At which biaxial strain in the (001) plane does the mean nearest-neighbour distance of Ba2CrHgS4 (P4/mmm) reach 2.5250 Å, within 0.0030 Å? Calculations with PBEsol in the unnamed code answer this. Calculations can be done at -3, -1.5, 0, +1.5 and +3 % and at no other setting.

The first run, at +3 %, gives 2.5542 Å. It is known that stretching a crystal usually moves its atoms apart. With the current value too high, the search continues at +1.5 %, which yields 2.5388 Å. A straight line through the two latest results crosses the target near +0.2 %. The closest available setting is 0 %, and it yields 2.5235 Å. The result lies close enough to 2.5250 Å, so the search stops after three runs.